Calculations with PBE, carried out in CP2K 2026.2, were used to determine the biaxial strain in the (0001) plane at which the minimum direct gap of La2ZnP2Te (P-6m2) equals 1.645 eV within 0.005 eV. Results exist for the settings -0.75, 0, +0.75 and +1.5 % only. Intermediate settings were not computed.

The run at 0 %, the first of the series, gives 1.581 eV.

Being too low, the result calls for a second run. With no direction known from one run, +0.75 % is chosen, giving 1.614 eV.

From the last two points, a linear estimate puts the target at roughly +1.45 %. The nearest setting is +1.5 %, where the result is 1.642 eV.

This is within the tolerance, and the search ends here.